Finding a match for a specified density among crystals that contain zinc

We searched among 11 crystals that contain zinc for one with a density of 4.367 g/cm³, within 0.100 g/cm³, calculating the density with r2SCAN in GPAW 26.7.0 for one candidate at a time.

The table below gives the known mean atomic mass for every candidate.

| candidate | structure | mean atomic mass (u) |
|---|---|---|
| ZnCdCu4Ge2Te8 | C2 | 100 |
| ZnSe | zinc blende | 72 |
| MgZn5Se3S3 | P3m1 | 57 |
| HfZn | CsCl type | 122 |
| Y2ZnSe4 | spinel | 80 |
| Ca2ZnO3 | P-6m2 | 32 |
| ZnO | wurtzite | 41 |
| CaZnO2 | P-6m2 | 34 |
| Sc2ZnPd | Heusler | 65 |
| HgZnTe2 | P6_3mc | 130 |
| ZnCd2HgTe4 | P3m1 | 125 |

Since earlier results for crystals that contain zinc show that a higher density is mostly found where the mean atomic mass is higher, the search was directed accordingly.

The first candidate, ZnCd2HgTe4, gives a density of 6.216 g/cm³. As the value lies above the target, the search continued with ZnCdCu4Ge2Te8, which has a lower mean atomic mass of 100 u and gives 5.957 g/cm³. The value exceeds the target, and we therefore selected ZnSe, whose mean atomic mass of 72 u is lower. Its calculation gives 5.305 g/cm³. A straight line through the last two results puts the target at a mean atomic mass of about 32 u. Of those left, Ca2ZnO3 comes nearest (32 u), and it gives 3.607 g/cm³. Going by a linear estimate through the last two results, the target lies at a mean atomic mass near 50 u. Among the remaining crystals, MgZn5Se3S3 is closest with 57 u, and it gives 4.394 g/cm³. The crystal thus meets the target of 4.367 g/cm³ within the tolerance and is the one the search was aimed at.